**Searching crystals of space group I-4 that contain oxygen for a chosen mean nearest-neighbour distance**

Which of 10 crystals of space group I-4 that contain oxygen gives a mean nearest-neighbour distance of 2.2070 Å? We accept results within 0.0100 Å. Calculations use PBEsol in VASP, one candidate at a time. The mean atomic mass is already known for every candidate. It is listed below.

| candidate | mean atomic mass (u) |
|---|---|
| BaZrHfPbO6 | 71.02 |
| SrMo2PbO8 | 51.23 |
| Cd4SiSnO8 | 51.74 |
| LuYV2O8 | 41.15 |
| KLaAu4O8 | 78.13 |
| BaSrZrSnO6 | 53.09 |
| Ca2WTeO8 | 43.30 |
| BaMo2PbO8 | 55.37 |
| CaMo2PbO8 | 47.26 |
| AlBiO4 | 49.99 |

We pick candidates using earlier results for crystals of space group I-4 that contain oxygen. In that group, mean atomic masses and mean nearest-neighbour distances mostly rise together.

Candidate 1 is Ca2WTeO8. It gives 1.9246 Å. Too low. We move to a higher mean atomic mass and try BaZrHfPbO6 (71.02 u). The result is 2.2061 Å. This is the crystal the search was after. It took two runs to find it.